At which biaxial strain in the (0001) plane does the volume per atom of SnSeS (P-3m1) come to 24.214 Å³, within 0.030 Å³? The following runs with vdW-DF-cx in SIESTA 5.4.2 settle this. Only the settings -2.4, -1.6, -0.8 and 0 % can be used for runs.

The first run, at 0 %, gives 24.751 Å³. So far the result is too high, and stretching a crystal usually gives it more volume. The search therefore moves to -0.8 %, on the side that corrects this, and obtains 24.596 Å³. Drawing a straight line through the last two results, we expect the target near -2.77 %. We run the closest available setting, -2.4 %, and get 24.196 Å³. This meets the target within the tolerance, and the search is complete after three runs.